## Thickness of a film with (11-20) faces as a control parameter for the minimum direct gap of ZnCdSe2 (P3m1)

The aim was to identify the thickness of a film with (11-20) faces at which ZnCdSe2 (P3m1) has a minimum direct gap of 2.375 eV, within 0.020 eV. To this end, r2SCAN+D3(BJ)-ATM calculations were carried out with the unnamed plane-wave code. The atomic positions and cell parameters had been optimized with r2SCAN before these calculations were performed. Runs can be performed only at the settings 6.2, 8.2, 10.3 and 12.4 Å, and no intermediate values are accessible.

At 8.2 Å, a value of 2.219 eV was obtained. A second run at 12.4 Å was made to determine the direction, since the first value was too low. It yielded 1.920 eV.

A step in the opposite direction, to 6.2 Å, was taken because the previous one had increased the deviation. This gave 2.366 eV. The deviation from the target of 2.375 eV is smaller than the tolerance, and the search was stopped at this point.